Setting pressure to reach a chosen Drude plasma energy in CoPtO2 (R-3m)

The Drude plasma energy of CoPtO2 (R-3m) is to be brought to 4.731 eV, within 0.005 eV, by adjusting the pressure. All runs use PBEsol in Quantum ESPRESSO. The runs were restricted to 0, 1.5, 3 and 4.5 GPa, and no other settings can be evaluated.

At 0 GPa, the initial calculation yields 4.665 eV. An extreme setting was used for the first run, and the resulting value fell short of the target. The remaining settings all lie on one side of it. Of these, 3 GPa came next and gave 4.731 eV. The target is thereby reached within the tolerance, which ends the search after a total of two runs.